**A search among films that contain tin for a prescribed ionisation energy**

Which of 11 films that contain tin has an ionisation energy of 7.583 eV, within 0.100 eV? The candidates are calculated one by one with PBE0@PBE in GPAW. The calculations were performed on structures relaxed beforehand with r2SCAN. The band gap of each candidate is known from earlier calculations and is listed below.

```
candidate         crystal structure             film  band gap (eV)
Rb2SnBr6(111)                 Fm-3m           18.4 Å           3.22
HfSnO4(001)                  P2_1/c            8.0 Å           4.86
SnC(110)                zinc blende  8.9 Å, H-capped           3.17
Sn2Pb3S5(010)                  C2/m            5.8 Å           2.97
SnSiO4(010)                    Cmmm            6.4 Å           4.22
ZnSi2SnO6(001)                 C2/c            5.1 Å           5.97
Cs2SnBr6(111)                 Fm-3m            6.2 Å           3.69
HfSnS4(110)                    Imma            5.1 Å           2.95
SnO2(001)                  P4_2/mnm            8.0 Å           2.89
GeSnSeS(11-20)                  R3m            6.0 Å           1.91
Mg3SnPb2Se6(010)               C2/m           18.5 Å           1.49
```

For films that contain tin, earlier results indicate that the ionisation energy is mostly higher where the band gap is larger. The choice of the next candidate follows this.

For Mg3SnPb2Se6(010), the first candidate, the calculated ionisation energy is 4.615 eV. The result lies below the target. Moving to a larger band gap, the next candidate is SnSiO4(010), at 4.22 eV, and it gives 9.241 eV. A straight line through the last two results puts the target at a band gap of about 3.24 eV. Of the remaining candidates, Rb2SnBr6(111) comes nearest (3.22 eV), and it gives 7.568 eV. The search is complete, since this crystal meets the target, 7.583 eV.